We determine the shear strain between [001] and [110] at which the minimum direct gap of InP (zinc blende) reaches 1.513 eV to within 0.020 eV, using r2SCANh calculations performed with VASP. Calculations could be carried out only at 0, +2.25, +4.5 and +6.75 %.

A first calculation is made at +4.5 %, giving 1.403 eV. The value lies below the target. To establish the direction of change, a second run at +6.75 % is made, giving 1.284 eV.

A linear estimate from the last two runs gives about +2.4 %. The nearest setting that can be used is +2.25 %, yielding 1.506 eV. With this result inside the tolerance, the search is complete after three runs in total.